## A crystal with the chosen density among crystals of two elements

The question is which of 9 crystals of two elements has a density of 5.205 g/cm³, within 0.200 g/cm³. The density is calculated for one candidate at a time with revTPSS in VASP. Each candidate's mean atomic mass is already available and appears in the table below.

| candidate | mean atomic mass (u) |
|---|---|
| Ca2Bi (I4/mmm) | 96.4 |
| ZrAl (P4/mmm) | 59.1 |
| SiSn7 (P-43m) | 107.4 |
| MgF2 (fluorite) | 20.8 |
| MgSe (NiAs type) | 51.6 |
| NiPd (WC type) | 82.6 |
| SiSn (P3m1) | 73.4 |
| HfO2 (P4_2/mnm) | 70.2 |
| SnP (rock salt) | 74.8 |

Among crystals of two elements, the mean atomic mass and the density have mostly risen together in earlier results: where the mean atomic mass is higher, the density is usually higher. The search uses this as a guide.

I start with SnP, which gives 5.859 g/cm³. The result is above the target. I turn to a crystal with a lower mean atomic mass, HfO2 (70.2 u), which gives 9.291 g/cm³. The result for HfO2 moved away from the target, against the rule of thumb, so mean atomic mass is not all that matters. The search continues. Since the value is too high, a lower mean atomic mass is needed. MgSe has 51.6 u and gives 4.154 g/cm³. The last two results, on a straight line, call for a mean atomic mass near 55.4 u. ZrAl comes closest with 59.1 u and gives 5.184 g/cm³. This is the crystal that was looked for, so the search ends here.